The aim is to find, among 14 crystals that contain cadmium, one with a band gap of 2.08 eV (tolerance 0.07 eV). Each candidate is calculated in turn with MS2 in GPAW 26.7.0. The geometries come from an earlier PBEsol relaxation. Each candidate with its known mean atomic mass:

```
candidate,mean atomic mass (u)
ZnCd2Te3 (I-4m2),112
MgGa3InCdO8 (R3m),42
Zn3CdO4 (P-43m),47
Na2Cd3Te4 (P-43m),99
CdZnS2 (P-4m2),60
CdS2 (Pa-3),59
ZnCdHgTe3 (P3m1),127
ZnCdTe2 (I-42d),108
CdTe (NiAs type),120
CdTe (P6_222),120
Sc4CdPb (P-6m2),83
CdZnS2 (P3m1),60
CdS (P6_3mc),72
CdHgSb (half-Heusler),145
```

Among crystals that contain cadmium, a higher mean atomic mass has mostly gone with a smaller band gap in earlier results. The choice follows this. First up is Na2Cd3Te4: 1.27 eV. Since the value is too low, we pick CdZnS2 (P-4m2) with its lower mean atomic mass (60 u) and obtain 1.81 eV. Below the target, hence Zn3CdO4 next, whose mean atomic mass of 47 u is lower. Result: 0.29 eV. The result for Zn3CdO4 moved away from the target, against the rule of thumb, so the mean atomic mass is not all that counts. The search continues. Since the value is too low, we pick MgGa3InCdO8 with its lower mean atomic mass (42 u) and obtain 2.10 eV. The result is within tolerance, so this is the crystal sought, and the search ends after four runs.